To find a crystal among 10 crystals that contain zinc with a phonon-limited electron mobility at 300 K of 238.7 cm²/(V s) to within 20.0 cm²/(V s), sequential PBEsol calculations were carried out in Quantum ESPRESSO. Mobilities combine HSE06 bands (VASP) with GGA electron–phonon couplings (Quantum ESPRESSO).

Prior calculations supplied the effective electron mass for the candidates, which is tabulated as follows.

| candidate | electron mass (mₑ) |
|---|---|
| CdZnS2 (R3m) | 0.14 |
| ZnSiN2 (R3m) | 0.23 |
| MgZnO2 (R3m) | 0.24 |
| ZnCdSe2 (P-4m2) | 0.07 |
| CaZn3O4 (P-43m) | 0.25 |
| MgZnSe2 (P3m1) | 0.13 |
| ZnSe (wurtzite) | 0.10 |
| Zn2TeS (P-4m2) | 0.12 |
| ZnBeTeSe (P3m1) | 0.15 |
| Zn2SeS (P3m1) | 0.13 |

Earlier results for crystals that contain zinc showed that those with a larger effective electron mass mostly had a lower phonon-limited electron mobility at 300 K. This trend guided the choice of candidates. The search started with ZnSiN2 and obtained 781.9 cm²/(V s). The value lay above the target, and the search moved to a larger effective electron mass. The candidate CaZn3O4, with an effective electron mass of 0.25 mₑ, gave 181.8 cm²/(V s). A linear estimate from the last two results indicated an effective electron mass of about 0.25 mₑ. The nearest remaining candidate, MgZnO2 (R3m) (0.24 mₑ), yielded 197.8 cm²/(V s). The interval from 0.23 mₑ to 0.24 mₑ in effective electron mass was indicated by the results and the search rule as the location of the wanted crystal. No untried candidate lay within it, so the search was closed. The closest computed value was that of MgZnO2 (R3m), 197.8 cm²/(V s).